We want the film height of InS (single layer) to be 5.19 Å, give or take 0.01 Å. The setting we change is the biaxial strain in its plane. Each run is a PBEsol calculation in VASP 6.6.1. Pick from -1.5, -0.75, 0, +0.75 and +1.5 %. Those are the only settings we can run.

We start at 0 %. The result is 5.16 Å. Too low. We do not yet know which way the setting should move. A second run at +0.75 % gives 5.13 Å. The linear estimate from the last two runs is about −0.75 %. The nearest setting is −0.75 %. There we get 5.19 Å. That falls within the tolerance. We are done after three runs.